Which of the crystals of space group P3m1 has the wanted density

The task is to find, among 11 crystals of space group P3m1, one with a density of 7.67 g/cm³, to within 0.04 g/cm³. Each candidate is calculated separately with PBE in VASP. For all candidates the mean atomic mass is known beforehand. The table below gives it.

```json
[
  {"candidate": "GaAsSe3", "mean atomic mass (u)": 76.31},
  {"candidate": "In2SbAs", "mean atomic mass (u)": 106.58},
  {"candidate": "ZnCd5S6", "mean atomic mass (u)": 68.32},
  {"candidate": "HfIn2Se5", "mean atomic mass (u)": 100.37},
  {"candidate": "DyMgF", "mean atomic mass (u)": 68.60},
  {"candidate": "Zn3Se2S", "mean atomic mass (u)": 64.36},
  {"candidate": "Mg2SO", "mean atomic mass (u)": 24.17},
  {"candidate": "InSbSeS2", "mean atomic mass (u)": 75.93},
  {"candidate": "GaSbTe2S", "mean atomic mass (u)": 95.75},
  {"candidate": "HfMoTe5", "mean atomic mass (u)": 130.35},
  {"candidate": "MgSnSb2", "mean atomic mass (u)": 96.63}
]
```

To choose among the candidates, we use what earlier results for crystals of space group P3m1 show: a higher mean atomic mass mostly comes with a higher density. First calculated is GaSbTe2S, and the result is 4.88 g/cm³. The value is too low. A higher mean atomic mass should help, so HfMoTe5 (130.35 u) is next. Its result is 7.70 g/cm³. That is within the tolerance of the target, and this crystal is the one we wanted.